# A search through crystals of space group R3m for a given density

We search 12 crystals of space group R3m for a density of 8.365 g/cm³, within 0.200 g/cm³. Each candidate needs its own calculation. These use revPBE in SIESTA 5.4.2.

For all candidates, the mean atomic mass is known in advance. It is listed below.

```
candidate    mean atomic mass (u)
LaCuPCl                      67.2
Al8As4P3N                    38.9
AuSbTeSe                    131.3
Nb2Ge3C5                     46.4
TiCrCN                       31.5
Ge3Pb3C2                    107.9
LaCuNCl                      63.0
HfSi3O8                      32.6
Al3Ga2As3P2                  50.7
LaCuAsCl                     78.2
LaCuSbCl                     89.9
Al2PN                        24.7
```

Earlier results for crystals of space group R3m show a trend. Those with a higher mean atomic mass mostly have a higher density. We use this to choose the next candidate.

The first calculation is for LaCuNCl. It gives 4.269 g/cm³.

The last result is too low. We therefore try AuSbTeSe, whose mean atomic mass of 131.3 u is higher. This gives 8.238 g/cm³.

This is the crystal we were looking for. The search stops here.